Among 12 films that contain lanthanum, one with a density of states near the Fermi level of 1.8 states/eV per atom, within 0.1 states/eV per atom, is sought. The density of states near the Fermi level is obtained with PBEsol in the unnamed code, one candidate per run. For each candidate, the mean nearest-neighbour distance from earlier calculations is given below.

| candidate | crystal structure | film | mean nearest-neighbour distance (Å) |
|---|---|---|---|
| LaSe(110) | – | 8 Å, La at the surface | 2.9478 |
| LaNiBP(100) | P4/nmm | 12.1 Å | 2.1568 |
| La3Sc(100) | Imm2 | 9.0 Å | 3.3733 |
| La2SbTe3(100) | P4/nmm | 6.6 Å | 3.1080 |
| LaPt2Si2(110) | P4/nmm | 6.4 Å | 2.5554 |
| La5As4P(010) | Immm | 9.1 Å | 2.9857 |
| AcLaY2(111) | – | 9 Å, Y at the surface | 3.5465 |
| LaMnSi2(001) | Cmcm | 8.0 Å | 2.5104 |
| La2BC3(001) | – | 13 Å, B at the surface | 1.7592 |
| LaRhSi(001) | P2_13 | 6.3 Å | 2.4529 |
| AcLaSc2(111) | – | 9 Å, Sc at the surface | 3.3779 |
| LaY(001) | – | 10 Å, La at the surface | 3.5168 |

In earlier results for films that contain lanthanum, the mean nearest-neighbour distance and the density of states near the Fermi level mostly rise together: a larger mean nearest-neighbour distance comes with a higher density of states near the Fermi level. This is used to select candidates. Starting with LaMnSi2(001), the result is 0.6 states/eV per atom. The result is too low, so the next candidate has a larger mean nearest-neighbour distance: LaY(001), at 3.5168 Å. It gives 1.8 states/eV per atom. The result matches the target of 1.8 states/eV per atom within the tolerance, so this crystal is the one sought.